Finding the number of layers at which MoSeS (P-3m1) reaches a given band gap

In this exercise, the number of layers is varied until the band gap of MoSeS (P-3m1) equals 1.702 eV within 0.050 eV. The values are calculated with MS2 using VASP. Before these calculations, the structures were relaxed with a different method, PBE+D3(BJ). The search is restricted to the settings at which runs can be performed, namely 1, 2, 3 and 5 layers.

We begin at 3 layers, which yields 0.855 eV. The result lies below the target. To learn in which direction to move, we make a second run at 2 layers and obtain 1.034 eV. Since the last step moved toward the target without reaching it, we continue to 1 layer, where the result is 1.702 eV. This value is close enough to 1.702 eV, and the search is complete after three runs.